At which pressure does the density of Na2AlBC2 (P-6m2) come to 2.519 g/cm³, within 0.008 g/cm³? We answer this with calculations using PET-MAD-S 1.6 in UPET. Only the settings 0, 2, 4 and 6 GPa were available for the calculations.

We start at 0 GPa, which gives 2.415 g/cm³. The value so far is too low. Since pressure raises the density, the next setting should lie on the side that corrects this, so we try 2 GPa, which gives 2.470 g/cm³.

From the last two runs, a linear estimate gives about 3.8 GPa. We take the nearest available setting, 4 GPa, and obtain 2.521 g/cm³. The result is within the tolerance, so the search is complete after three runs in total.

All of the runs described above are gathered in the table that follows, in the order they were made.

| pressure (GPa) | density (g/cm³) |
|---|---|
| 0 | 2.415 |
| 2 | 2.470 |
| 4 | 2.521 |